Using GPAW with PBEsol, we go through 14 crystals that contain cadmium, one at a time, to find an effective hole mass of 0.62 mₑ within 0.02 mₑ. Earlier work has given us the minimum direct gap for all candidates, shown in the following table.

| candidate | structure | minimum direct gap (eV) |
|---|---|---|
| ZnCd2S3 | C2 | 1.2 |
| ZnCd5Te6 | P31m | 0.8 |
| MgZnCd2Se4 | P3m1 | 0.8 |
| ZnCdSe2 | R3m | 0.6 |
| Cd2SeS | P-4m2 | 0.7 |
| ZnCd6S7 | Cm | 1.1 |
| Zn2CdHgTe4 | Cm | 0.5 |
| CsYCdSe3 | Cmcm | 2.1 |
| CdTiO3 | Imma | 2.0 |
| Zn2Cd2Se3S | Pm | 0.9 |
| BeCdSi2P4 | I-4 | 1.3 |
| CdPbSe2 | Pmn2_1 | 1.0 |
| CdSiAs2 | I-42d | 0.6 |
| Na2CdSnSe4 | I-42m | 1.5 |

For crystals that contain cadmium, earlier results suggest a simple guide: a larger minimum direct gap usually comes with a larger effective hole mass.

1. First up is ZnCdSe2. Its effective hole mass is 0.17 mₑ.
2. We need to go up, so we try a larger minimum direct gap: ZnCd2S3 at 1.2 eV, which gives 0.31 mₑ.
3. With the result below the target, the next choice is Na2CdSnSe4, which has a larger minimum direct gap of 1.5 eV. Its result is 0.63 mₑ.

This is close enough, so the search ends with this crystal after three runs.